Sifting through crystals of space group Pm-3m in pursuit of a given longitudinal speed of sound

We look for a crystal with a longitudinal speed of sound of 6.864 km/s, within 0.100 km/s, among 10 crystals of space group Pm-3m, calculating one candidate after another with PBEsol in VASP 6.6.1. The mean nearest-neighbour distance of every candidate is known from earlier calculations and is listed here.

| candidate | mean nearest-neighbour distance (Å) |
|---|---|
| La3InC | 2.797 |
| Sc3InC | 2.440 |
| Ba3PbO | 2.952 |
| Fe3SnC | 2.050 |
| Ca3CdO4 | 2.377 |
| Cd3PbSe4 | 2.878 |
| Ba3CaS4 | 3.100 |
| Na4H3Cl | 2.581 |
| Y3InC | 2.634 |
| RbK3Br4 | 3.320 |

For crystals of space group Pm-3m, past results indicate that the mean nearest-neighbour distance and the longitudinal speed of sound tend to move in opposite directions. A larger mean nearest-neighbour distance therefore points to a lower longitudinal speed of sound, which informs the next choice.

The first candidate is Ba3CaS4, with a longitudinal speed of sound of 4.625 km/s.

The last result is too low. Going to a smaller mean nearest-neighbour distance means Na4H3Cl, with 2.581 Å, and its result is 5.491 km/s.

The result falls short, pointing to a crystal with a smaller mean nearest-neighbour distance. We take Ca3CdO4, at 2.377 Å, and obtain 6.918 km/s.

That settles it: this is the crystal that meets the target of 6.864 km/s.